At which share of Te replaced by S does the formation energy of SnPb4Te4Se (Imm2) reach -0.4611 eV/atom, within 0.0050 eV/atom? We answer this with PBE calculations in VASP. The available settings are 0, 25, 50, 75 and 100 %. No other settings can be run.

At 100 %, the first run gives -0.5163 eV/atom. The first run used a setting at one end of the range. Its result was too low. Only settings on one side remain, so the next run uses 50 %. It gives -0.4256 eV/atom. From a straight line through the last two points, the target lies at about 70 %. The run at 75 % gives -0.4634 eV/atom. The target is met within the tolerance, and the search is complete.